At what share of Pb replaced by Sn does the mean nearest-neighbour distance of PbTe (rock salt) come to 3.16 Å? A result within 0.01 Å is accepted, and each run is made with WC in SIESTA. It is assumed that runs are possible at 0, 25, 50, 75 and 100 % and at no other settings.

A first run is made at 50 %, and a value of 3.20 Å is obtained. A value above the target is obtained, and a second point is needed to see the trend. At 75 %, the result is 3.18 Å. A straight line through the last two runs reaches the target at about 100 %. The nearest available setting is 100 %, which gives 3.16 Å. This value is accepted, as it lies within the tolerance of the target.